There are 12 candidates, all of them crystals that contain ruthenium. We want one with a density of states near the Fermi level of 0.47 states/eV per atom, accurate to 0.03 states/eV per atom. The calculations use SCAN, run in VASP 6.6.1. All crystal structures had been optimized with PBEsol before the calculations.

The following table lists the mean atomic mass of each candidate, which is known beforehand.

| candidate | mean atomic mass (u) |
|---|---|
| TiRuPb2O6 (I4/m) | 65.9 |
| BaSrRu2O6 (Amm2) | 52.3 |
| Ca2ZrRuO6 (Fm-3m) | 36.8 |
| Ti2RuBiO6 (R3) | 50.2 |
| CrRuAs2 (Pmc2_1) | 75.7 |
| NiCu2Ru3Mo2 (C222) | 85.1 |
| Ga2CoRu (P4/mmm) | 74.9 |
| Co2PtRuSi4 (Pm) | 65.8 |
| RhRu (C2/m) | 102.0 |
| CoNiRu2 (P-6m2) | 79.9 |
| NaRu3Si2 (P6/mmm) | 63.7 |
| IrRu (P-3m1) | 146.6 |

Among crystals that contain ruthenium, a higher mean atomic mass mostly goes with a higher density of states near the Fermi level. This is known from earlier results. It helps us choose the next candidate.

1. First we take Ti2RuBiO6. Its density of states near the Fermi level is 0.29 states/eV per atom.
2. The last result lies below the target. We pick TiRuPb2O6, since its mean atomic mass of 65.9 u is higher. Its result is 0.23 states/eV per atom.
3. The rule of thumb fails for TiRuPb2O6. Its result lies further from the target. The mean atomic mass is only a rough guide, and we continue. We are below the target. We therefore move to a higher mean atomic mass. The candidate NiCu2Ru3Mo2 has 85.1 u and gives 0.88 states/eV per atom.
4. The linear estimate gives a mean atomic mass of 73.0 u. The best match left is Ga2CoRu, at 74.9 u. The calculation gives 0.48 states/eV per atom.

This is within the tolerance. So this crystal is the one we were looking for.